## Finding a crystal with a wanted longitudinal speed of sound among crystals that contain arsenic

In this example, the question is which of 10 crystals that contain arsenic has a longitudinal speed of sound of 6.8 km/s, within 0.1 km/s. We calculate the longitudinal speed of sound for one candidate at a time, using PET-OMAD-S in UPET 0.3.1. Here is the volume per atom of every candidate, taken from earlier calculations:

| candidate | structure | volume per atom (Å³) |
|---|---|---|
| Al2InBiAs2 | P3m1 | 27.0 |
| Li4Zn3CdAs4 | P-43m | 17.7 |
| BAs | zinc blende | 13.6 |
| Ga7SbAs5P | R3m | 23.1 |
| Cd2Sn2As3P | C2 | 27.2 |
| HgSnAsN | P3m1 | 22.1 |
| B4SbAs2P | Pmm2 | 14.0 |
| Sc4As3P | Pm-3m | 19.4 |
| Sr3Zn6Sb3AsP2 | P31m | 23.4 |
| AlGaIn8As4P6 | P1 | 25.4 |

For crystals that contain arsenic, earlier results show a common pattern: when the volume per atom is larger, the longitudinal speed of sound is mostly lower. Let's use that to pick candidates.

Starting with AlGaIn8As4P6, the calculation yields 4.5 km/s. Because the result is too low, we choose Li4Zn3CdAs4, whose volume per atom of 17.7 Å³ is smaller. Its result is 4.7 km/s. That falls short, so the next candidate is BAs, with a smaller volume per atom of 13.6 Å³. Its result is 7.3 km/s. A straight line through the last two results puts the target at a volume per atom of about 14.4 Å³. Among the crystals left, B4SbAs2P comes nearest (14.0 Å³), and it gives 7.2 km/s. After four runs, it is time to take stock. The rule behind the search, together with the results we have, places the wanted volume per atom between 14.0 Å³ and 17.7 Å³. No candidate that is still untried lies in that range. Of everything computed, B4SbAs2P came nearest, at 7.2 km/s.